### A target effective electron mass among crystals that contain arsenic

Goal: an effective electron mass of 0.746 mₑ, within 0.020 mₑ, among 11 crystals that contain arsenic. Method: PBE in CP2K, applied to one candidate after another. The atomic positions and cells had already been relaxed with LDA.

Previous calculations already give one property for each candidate. That property is the band gap. The table shows it.

\begin{tabular}{lrr}
\hline
candidate & structure & band gap (eV) \\
\hline
Al5SbAs3P & R3m & 0.40 \\
AlGa2InAs4 & Cm & 0.62 \\
LiAsSe2 & Cm & 0.33 \\
Cs2Zn2B2As3PO16 & P1 & 3.89 \\
Ga2AsP & Pm & 1.20 \\
Al2AsP & R3m & 1.31 \\
CsZnBAsPO8 & P1 & 4.11 \\
Li2SnBiAsS6 & P3 & 0.41 \\
In2BAsP2 & Imm2 & 0.30 \\
AlIn2AsP2 & Imm2 & 1.19 \\
Cs2Zn2B2AsP3O16 & P1 & 4.53 \\
\hline
\end{tabular}

For crystals that contain arsenic, band gap and effective electron mass tend to rise together. A larger band gap mostly means a larger effective electron mass. This trend steers the search.

The first candidate is AlGa2InAs4. Its effective electron mass comes out as 0.047 mₑ. The result is too low. Cs2Zn2B2AsP3O16 has a larger band gap, namely 4.53 eV. It comes out at 0.760 mₑ. This crystal is the one sought. The search took two runs.